This entry identifies which of 9 crystals that contain oxygen has a mean nearest-neighbour distance of 2.05 Å, within 0.02 Å. It calculates the mean nearest-neighbour distance for one candidate at a time with PBEsol in VASP 6.6.1. The candidates and their known mean atomic masses are as follows.

```
candidate         mean atomic mass (u)
Li4SO3 (P3m1)                     13.5
BaZrCuO4 (I4mm)                   50.9
BaSrZnO3 (Imm2)                   56.4
Sr2MgTeO6 (C2/m)                  42.3
LaMg2TaO6 (R-3)                   46.4
TiNbO4 (Pmn2_1)                   34.1
YAgSeO (R3m)                      72.9
TaSbO4 (Pmn2_1)                   61.1
Sb2PBrO (P4/nmm)                  74.1
```

Earlier results for crystals that contain oxygen show that those with a higher mean atomic mass mostly have a larger mean nearest-neighbour distance. This guides the choice of candidates.

The search starts with TiNbO4, whose mean nearest-neighbour distance comes out at 1.97 Å. Since the value lies below the target, the search picks Sr2MgTeO6, whose mean atomic mass of 42.3 u is higher. It gives 2.06 Å. The search ends here, after two runs, with this crystal as the answer.